Matching a target formation energy within a set of crystals that contain barium

Our question is which of 14 crystals that contain barium has a formation energy of -1.875 eV/atom, allowing a tolerance of 0.080 eV/atom. We calculate the formation energy with SevenNet-0 in SevenNet, one candidate after another. We can draw on earlier calculations here, since they give the volume per atom of every candidate. The table that follows summarizes them.

```
candidate            volume per atom (Å³)
Ba4ZrO6 (R-3c)                       19.2
BaSrTi2O6 (P4mm)                     13.0
BaHfO2F2 (R3m)                       14.9
Ba3Sr3Pb2SO (I-42m)                  34.5
Ba2ZrTiO6 (P4/mmm)                   14.3
Ba2TiVS6 (P-3m1)                     23.2
BaScNbSnO6 (R3m)                     14.5
BaSrPb2HF7 (Amm2)                    18.1
Ba2TiRuO6 (Fm-3m)                    13.2
BaSr2Ti3O9 (P-3m1)                   12.6
Ba2LaTaO6 (P4/mmm)                   16.9
BaAg2AsP (I4mm)                      22.9
Ba2TaBiO6 (R-3)                      16.2
BaSnO2 (R3m)                         21.9
```

A helpful pattern comes from earlier results for crystals that contain barium: when the volume per atom is larger, the formation energy is mostly higher too. We use this to decide where to look.

1. For BaSrTi2O6, the first candidate, the result is -3.159 eV/atom.
2. To bring the value up toward the target, we pick a crystal with a larger volume per atom, namely BaSnO2 with 21.9 Å³. It yields -1.841 eV/atom.

This result, -1.841 eV/atom for BaSnO2, is close enough to -1.875 eV/atom, so the search is complete after two runs.